**Steering TiPtGe (half-Heusler) towards a target transverse speed of sound through the share of Pt replaced by Ni**

The aim here is to find the share of Pt replaced by Ni at which TiPtGe (half-Heusler) has a transverse speed of sound of 3.18 km/s, give or take 0.05 km/s, using calculations with HISS in the unnamed code. The choice is limited, as the calculations can be carried out only at 0, 25, 50, 75 and 100 %.

The opening run is made at 0 % and returns 2.76 km/s. The search began at an extreme setting, and the result came out too low. That leaves settings on one side only. Trying 25 % next gives 2.94 km/s. A straight line through the last two runs reaches the target at about 58 %. The nearest available setting is 50 %, which gives 3.16 km/s. That lies within the tolerance, and no further runs are needed.